Which of 13 crystals that contain selenium has a mean nearest-neighbour distance of 2.5263 Å, within 0.0300 Å? We calculated the mean nearest-neighbour distance with PET-OMAD-S in UPET 0.3.1, one candidate at a time.

The known mean atomic mass of every candidate is listed below.

```
candidate,structure,mean atomic mass (u)
Zn2TeSe,P-4m2,84
TeSeO6,P6/mmm,38
Hg4TeSe2S,Amm2,140
SnPbSeS,I-4m2,109
In3BiTe4Se2,Imm2,122
PdSeS,P2_1/c,72
ZnPb2SeS2,I-4m2,104
In3AgSb2Se2,P-4m2,107
AlAgTeSe,Cc,85
Mg5SeS4,I-4m2,33
Cd8Te6SeS,Pmm2,111
NaBeAgSnSe4,I-4,72
Hg3SeS2,P-3m1,124
```

Among crystals that contain selenium, a higher mean atomic mass mostly goes with a larger mean nearest-neighbour distance, according to earlier results. This trend guided the search.

1. We began with ZnPb2SeS2, which gives 2.6092 Å.
2. The value is too high. The next candidate, Zn2TeSe, has a lower mean atomic mass of 84 u and gives 2.5066 Å.

Its value matches 2.5263 Å within the tolerance, so this crystal is the one we looked for.